Which of 10 crystals of space group P3m1 that contain sulfur has an elastic constant C33 of 61.77 GPa, within 4.00 GPa? To find out, we run SevenNet-0 calculations in SevenNet 0.13.0, one candidate per run. Here is the mean nearest-neighbour distance for every candidate, taken from earlier calculations:

| candidate | mean nearest-neighbour distance (Å) |
|---|---|
| ZnCd2HgS4 | 2.498 |
| Cd8Te4Se3S | 2.700 |
| CdHgS2 | 2.585 |
| Mg2TeS | 2.579 |
| HfTiSO | 2.304 |
| Be3HgS4 | 2.139 |
| Zn7HgTe2S6 | 2.410 |
| Zn2CdHgS4 | 2.415 |
| Cd6SeS5 | 2.581 |
| GaCuS2 | 2.265 |

So for crystals of space group P3m1 that contain sulfur, earlier results say the mean nearest-neighbour distance and the elastic constant C33 mostly move in opposite directions. A larger mean nearest-neighbour distance tends to mean a lower elastic constant C33, and we pick on that basis.

We start with Be3HgS4, whose elastic constant C33 comes out as 155.36 GPa.

The result exceeds the target, and the search turns to a larger mean nearest-neighbour distance. The choice is Zn7HgTe2S6, at 2.410 Å, which yields 101.86 GPa.

Taking a straight line through the last two results, the target lands at a mean nearest-neighbour distance near 2.613 Å, so we try CdHgS2, at 2.585 Å, and get 78.41 GPa.

The value is too high. A crystal with a larger mean nearest-neighbour distance is taken next, Cd8Te4Se3S (2.700 Å), and gives 58.93 GPa.

So the search is over, since this crystal is the one being looked for.